Finding the pressure that gives CsF (rock salt) a chosen volume per atom

The question here is at which pressure the volume per atom of CsF (rock salt) reaches 23.6 Å³, within 0.1 Å³. We answer it with PBEsol calculations in GPAW. The settings we can run are 0, 1, 2, 3 and 4 GPa, and those are the only ones available to us.

At 3 GPa, our first calculation comes out at 24.2 Å³.

Here the physics tells us where to go: pressure lowers the volume per atom. Our value is too high, so we step to 4 GPa and get 23.6 Å³.

This is close enough to 23.6 Å³, and we can stop after two runs.